For Sc2Zn2O5 (P6_3/mmc), the biaxial strain in the (11-20) plane yielding a mean nearest-neighbour distance of 1.992 Å to within 0.001 Å is sought. PBE calculations with VASP 6.6.1 are used for this purpose. Only the settings -2.25, -1.5, -0.75 and 0 % were accessible to the calculations.

The first run, at 0 %, gives 2.014 Å. The value obtained so far was too high. Since stretching a crystal usually moves its atoms apart, the search was moved to -0.75 %, where 2.006 Å was obtained. A linear estimate from the last two runs places the target near -2.06 %, so the closest available setting, -2.25 %, is used next and yields 1.992 Å. The result falls within the tolerance, and the search was terminated at this point.